### Searching crystals of space group P1 for a target effective electron mass

There are 11 crystals of space group P1 to choose from. We want one with an effective electron mass of 0.171 mₑ, give or take 0.020 mₑ. We calculate one candidate at a time with PBE in GPAW. Earlier calculations give the band gap for each candidate. They are listed in the table below.

| candidate | band gap (eV) |
|---|---|
| CsSrBr3 | 4.2 |
| RbKIn2B2P4H2O18 | 4.1 |
| Al3In3AsP5 | 1.4 |
| TiSiSnO6 | 3.5 |
| Si9Ge3N16 | 3.7 |
| Al5In3O12 | 2.7 |
| AlGaIn2SeS5 | 0.5 |
| ZnAg2SiSe4 | 0.5 |
| Ga4Ag4TeSeS6 | 0.7 |
| CsSrCl3 | 5.0 |
| CsSrI3 | 3.7 |

Earlier results for crystals of space group P1 show a trend. Those with a larger band gap mostly have a larger effective electron mass. I used this to choose the next candidate.

1. For Ga4Ag4TeSeS6, the first candidate, we get 0.109 mₑ.
2. This is too low. So we pick a crystal with a larger band gap: Al3In3AsP5, with 1.4 eV. It gives 0.148 mₑ.
3. The value is too low, so the next crystal needs a larger band gap. We try TiSiSnO6 (3.5 eV) and get 1.299 mₑ.
4. The result is above the target. The next candidate should have a smaller band gap. We choose Al5In3O12, at 2.7 eV. It gives 0.289 mₑ.

The search ends here without a match. From the results so far and the search rule, the wanted crystal should have a band gap between 1.4 eV and 2.7 eV. None of the untried candidates has a band gap in this range. The closest result was that of Al3In3AsP5, with 0.148 mₑ.